Sought: a crystal among 16 crystals of space group I4mm whose formation energy is -2.3228 eV/atom, within 0.0900 eV/atom. The formation energy is obtained with PBEsol in GPAW, for one candidate at a time.

Earlier calculations provide the mean nearest-neighbour distance of every candidate. The values are shown below.

```
candidate   mean nearest-neighbour distance (Å)
BaSrRuO4                                 2.1538
LuYCl5F                                  2.4044
CsKMnF4                                  2.3040
BaIn2AgIr                                2.8453
TaNbS5                                   2.3116
VMoO5                                    1.8080
Sr3NbAlO7                                2.0718
Cu2AuPdSn2                               2.6532
NbWO5                                    1.8663
CaZrCuO4                                 2.0292
SrPBr                                    2.6224
NaIrSi3                                  2.5098
TiNbSn2O6                                1.9966
LaGa3Rh                                  2.5980
SrPCl                                    2.5065
SrPI                                     2.7515
```

In the earlier results for crystals of space group I4mm, the formation energy was mostly higher for crystals whose mean nearest-neighbour distance is larger. This trend guided the order in which candidates were examined.

The first candidate is NaIrSi3, and its formation energy comes out as -0.2719 eV/atom.

With the result too high, NbWO5 is taken next, as its mean nearest-neighbour distance of 1.8663 Å is smaller. It gives -2.2613 eV/atom.

The target -2.3228 eV/atom is thereby met, so this crystal was taken as the one looked for.